Starting from 15 crystals that contain scandium, candidates were calculated one by one with PBE in Quantum ESPRESSO to find one with a density of states near the Fermi level of 0.331 states/eV per atom, within 0.020 states/eV per atom. Earlier calculations had already given the volume per atom for every candidate, as shown in the following table.

| candidate | structure | volume per atom (Å³) |
|---|---|---|
| ScAg | CsCl type | 20.30 |
| ScSe | rock salt | 20.50 |
| Sc3InB | Pm-3m | 20.62 |
| Sc2RuBiO6 | R3 | 12.78 |
| ScHf3 | P6_3/mmc | 22.69 |
| Sc2AlGa | Cmmm | 19.14 |
| ScAl | CsCl type | 19.26 |
| LiSc2Ga2 | P4/mbm | 19.47 |
| Sc3CoBC3 | Cm | 11.51 |
| ScTaGe4 | F222 | 17.23 |
| Sc2MnBiO6 | R3 | 12.60 |
| ScCu2IN2 | I-4m2 | 14.62 |
| Sc3FeC4 | Immm | 11.13 |
| ScZr2Al | Heusler | 21.04 |
| ScTa | P4/mmm | 20.20 |

Candidates were chosen using a trend seen in earlier results for crystals that contain scandium, where a larger volume per atom mostly came with a higher density of states near the Fermi level.

1. The search started from ScSe, which gave 0.636 states/eV per atom.
2. Being too high, this pointed to a crystal with a smaller volume per atom. The choice was ScTaGe4, with 17.23 Å³, and it gave 0.368 states/eV per atom.
3. The result was above the target, and the next candidate was chosen with a smaller volume per atom. This was ScCu2IN2 (14.62 Å³), which gave 0.324 states/eV per atom.

The search ended here, since this crystal was the one being looked for.